Here is how I looked for the strain along [010] under uniaxial stress that brings the volume per atom of AlGaInP3 (Cm) to 22.40 Å³, within 0.03 Å³. All runs used PBE in Quantum ESPRESSO. For the setting itself, the options are limited to -4.5, -3, -1.5 and 0 %.

Starting at 0 %, the calculation gave 22.57 Å³. With the current value too high, and given that stretching a crystal usually gives it more volume, the sensible next step was −3 %. It produced 22.21 Å³. A straight line through the last two runs reaches the target at about −1.4 %. The nearest setting available is −1.5 %, which gave 22.39 Å³. This lands close enough to the target of 22.40 Å³, and the search ended after three runs.